Here are 8 sheets that contain nitrogen. We want one whose electron affinity comes to 4.636 eV, within 0.100 eV. Candidates are calculated one after another with LDA in SIESTA. Each candidate's mean nearest-neighbour distance is already known from past calculations. The table gathers them in one place.

| candidate | form | mean nearest-neighbour distance (Å) |
|---|---|---|
| HfIN | 2 layers | 2.4155 |
| AlBN2 | single layer | 1.5327 |
| ZrBrN | single layer | 2.3223 |
| HfBrN | 2 layers | 2.3419 |
| ZrIN | single layer | 2.3920 |
| SnBrN | single layer | 2.3322 |
| BN | 5 layers | 1.4469 |
| AlN | single layer | 1.7912 |

Among sheets that contain nitrogen, a larger mean nearest-neighbour distance usually goes with a larger electron affinity. The search uses this as a guide.

First up is SnBrN, with a result of 4.940 eV. That is too high, so the next candidate should have a smaller mean nearest-neighbour distance. The choice is ZrBrN, whose mean nearest-neighbour distance is 2.3223 Å. It gives 4.646 eV. It lies within the tolerance, so this is the crystal that was sought. The search took two runs.